# Biaxial strain in the (001) plane and the minimum optical phonon frequency of SiGeO4 (Cmmm)

For SiGeO4 (Cmmm), the biaxial strain in the (001) plane is sought that gives a minimum optical phonon frequency of 178.35 cm⁻¹ to within 0.60 cm⁻¹. Each setting is evaluated with PBEsol in VASP 6.6.1. Runs can be carried out at -2, -1, 0, +1 and +2 %, and at no other settings.

For the first run, at 0 %, the value obtained is 181.51 cm⁻¹. Too high a value after one run leaves the direction open, so -2 % is tried next and gives 175.22 cm⁻¹. A linear estimate based on the last two results gives about -1.0 %. At -1 %, the nearest available setting, the value is 178.53 cm⁻¹. Since the target of 178.35 cm⁻¹ is met within the tolerance, the search stops here.